### Which of the crystals of space group Pmm2 that contain silicon has the wanted bulk modulus

We look for a crystal with a bulk modulus of 156 GPa, allowing 4 GPa. There are 15 candidates, all crystals of space group Pmm2 that contain silicon. The calculations use SevenNet-l3i5 in SevenNet, one candidate at a time. The volume per atom of every candidate is known from earlier calculations. Here they are.

\begin{tabular}{lr}
\hline
candidate & volume per atom (Å³) \\
\hline
Ti2TaWSi4 & 15.2 \\
TiNbW2Si4 & 15.0 \\
AlCu6Si & 12.2 \\
TiTaW2Si4 & 15.0 \\
Si7Ge & 20.8 \\
CoNiSiGe & 12.3 \\
ZrTiW2Si4 & 15.9 \\
Si7C & 17.7 \\
SiGe & 21.9 \\
Si7Sn & 22.1 \\
Ti2VWSi4 & 14.6 \\
Ti2WMoSi4 & 14.9 \\
HfTiW2Si4 & 15.7 \\
La2MnCoSiGe & 20.6 \\
Co6Si5Ge & 11.4 \\
\hline
\end{tabular}

The rule for crystals of space group Pmm2 that contain silicon is simple. A larger volume per atom mostly comes with a lower bulk modulus. So volume per atom guides the search.

We begin with Si7Sn and get 74 GPa. That is too low. So a crystal with a smaller volume per atom is next: Ti2WMoSi4, with 14.9 Å³. It gives 168 GPa. The last two results give a straight line. The target lies at a volume per atom of about 15.8 Å³. Of the candidates left, ZrTiW2Si4 is closest (15.9 Å³). It gives 132 GPa. A straight line through the last two results puts the target at a volume per atom of about 15.2 Å³. Of those left, Ti2TaWSi4 comes nearest, with 15.2 Å³. It gives 151 GPa. This is too low, so we need a smaller volume per atom. TiNbW2Si4 has 15.0 Å³. Its result is 155 GPa. So this is the crystal we wanted. It meets 156 GPa.